The search covers 10 films with (001) faces that contain oxygen, looking for a minimum direct gap of 0.746 eV with a tolerance of 0.100 eV. Each candidate is calculated separately with LDA in CP2K 2026.2.

Earlier calculations provide the mean nearest-neighbour distance of all candidates, as summarized below.

```
candidate         crystal structure                     film  mean nearest-neighbour distance (Å)
MgZnCdO3(001)                     –   9 Å, Cd at the surface                                 2.09
CaMoO4(001)                  I4_1/a                    5.7 Å                                 1.86
Ti3SeO5(001)                      –  14 Å, Se at the surface                                 1.88
Al2O3(001)                     C2/m                   10.9 Å                                 1.75
ZrSiO4(001)                       –    8 Å, O at the surface                                 1.73
Zr3Si3Se4O8(001)                  –   8 Å, Se at the surface                                 1.86
SiGeO4(001)                  P2_1/c                    9.3 Å                                 1.72
Al2Ge2O7(001)                  C2/c                   13.7 Å                                 1.72
SnO2(001)                      Pbcn                    7.9 Å                                 1.99
NaSbO2(001)                    C2/c                    8.7 Å                                 2.05
```

Earlier results for films with (001) faces that contain oxygen show that those with a larger mean nearest-neighbour distance mostly have a smaller minimum direct gap, and this guides the choice of candidates. Ti3SeO5(001) comes first and gives 1.793 eV. The next candidate, SnO2(001), has a larger mean nearest-neighbour distance of 1.99 Å, chosen because the last result was too high. Its result is 0.692 eV. This crystal is the one sought, which ends the search after two runs.